The question is this. Which of 9 films with (110) faces has an ionisation energy of 4.79 eV, within 0.05 eV? The ionisation energy is calculated for one candidate at a time, with r2SCAN in the unnamed plane-wave code.

Earlier calculations give the band gap for every candidate. The following table lists them.

| candidate | crystal structure | film | band gap (eV) |
|---|---|---|---|
| AlN(110) | zinc blende | 13.9 Å | 3.23 |
| CuBSe2(110) | I-42d | 7.4 Å | 1.31 |
| CdPb4Te5(110) | I4/m | 21.2 Å | 0.70 |
| YPtSb(110) | half-Heusler | 4.6 Å | 0.24 |
| InAs(110) | zinc blende | 6.6 Å | 0.74 |
| Cd2SeS(110) | I-42d | 8.4 Å | 1.94 |
| MgZn2O3(110) | Cmc2_1 | 9.7 Å | 2.37 |
| MgHgTe2(110) | I-42d | 9.1 Å | 1.84 |
| HfCu2Se3(110) | C2/m | 3.7 Å | 1.29 |

For films with (110) faces, earlier results indicate that the band gap and the ionisation energy tend to rise together. This informs which candidate to try.

1. We begin with MgZn2O3(110). The result is 5.80 eV.
2. This is too high. The next candidate should have a smaller band gap. We take InAs(110), with a band gap of 0.74 eV. It gives 5.13 eV.
3. Too high. We move to a smaller band gap and select YPtSb(110), with 0.24 eV. There the value is 3.47 eV.
4. The last two results define a straight line. It reaches the target at a band gap of about 0.64 eV. Among those left, CdPb4Te5(110) is closest, at 0.70 eV, and gives 4.67 eV.

This search closes without a result after four runs. Its guiding rule and the values found so far point to a band gap above 0.70 eV and below 0.74 eV. No candidate left untried lies in that window. The best approach was 4.67 eV, for CdPb4Te5(110).